Searching among crystals that contain titanium for a chosen Young's modulus

This study searches among 12 crystals that contain titanium for one with a Young's modulus of 255.35 GPa, to within 10.00 GPa, calculating candidates one by one with PET-MAD-S 1.6 in UPET 0.3.1.

Previous calculations supply the formation energy of all candidates, as shown in the table below.

| candidate | structure | formation energy (eV/atom) |
|---|---|---|
| HfTi2MoN4 | P3m1 | -1.507 |
| Ti3Nb3Ga2 | Pmm2 | -0.290 |
| TiNbN2 | P4/nmm | -1.577 |
| Ti2SiGe | Pmmm | -0.507 |
| Ti3Ru | Cmcm | -0.417 |
| Ti2WMoSi4Ge4 | C2 | -0.283 |
| Ti2PtIrSi4 | Pm | -0.524 |
| TiTa2NbC4 | P2/m | -0.834 |
| TiVC | R3m | -0.662 |
| Ti4TaW3C4 | Cm | -0.571 |
| Ti4ZnGeC2 | P-6m2 | -0.807 |
| Ti3NbSi4 | Pm | -0.780 |

In earlier results for crystals that contain titanium, candidates with a higher formation energy have mostly had a lower Young's modulus. This is used here to narrow the choice. For Ti3Ru, the first candidate, the result is 158.10 GPa. To raise the value toward the target, we move to a lower formation energy with Ti3NbSi4, whose formation energy is -0.780 eV/atom. Its result is 248.72 GPa. Its result matches the target of 255.35 GPa within the tolerance, so the search stops after two runs with this crystal.